This search looks for a crystal among 12 aluminium-doped crystals whose maximum gap near the Fermi level comes to 3.24 eV, to within 0.10 eV. Each is calculated in turn with PBEsol in VASP.

For each candidate, distance to the site's neighbours is already known from earlier calculations:

```
candidate   crystal structure                      defect  mean distance to neighbours (Å)
ZnGeO3                    R3c  Al-doped, cell of 40 atoms                             1.91
MgZnCdO3                   Cm  Al-doped, cell of 36 atoms                             1.80
YZnGaO4                   R3m  Al-doped, cell of 28 atoms                             1.85
ZnSiAsP                    Cc  Al-doped, cell of 32 atoms                             2.39
In2S3                    P6_1  Al-doped, cell of 30 atoms                             2.40
Si5GeN8                    Pm  Al-doped, cell of 28 atoms                             1.82
Mg2ZnS3                 P-3m1  Al-doped, cell of 24 atoms                             2.48
Y2ScInN4                  R3m  Al-doped, cell of 32 atoms                             2.22
Ba2ZnGe2O7            P-42_1m  Al-doped, cell of 24 atoms                             1.77
Sn4Se3S5                  R3m  Al-doped, cell of 24 atoms                             2.52
Sc2InN3                I4/mmm  Al-doped, cell of 30 atoms                             2.17
SiO2                 P4_2/mnm  Al-doped, cell of 24 atoms                             1.86
```

Earlier results for aluminium-doped crystals show that a larger distance to the site's neighbours mostly comes with a smaller maximum gap near the Fermi level. This guides the choice of candidate. Starting point Al-doped MgZnCdO3, result 0.77 eV. Result too low. Next candidate Al-doped Ba2ZnGe2O7, distance to the site's neighbours 1.77 Å, smaller than before. Result 3.20 eV. Target met. This crystal ends the search after two runs.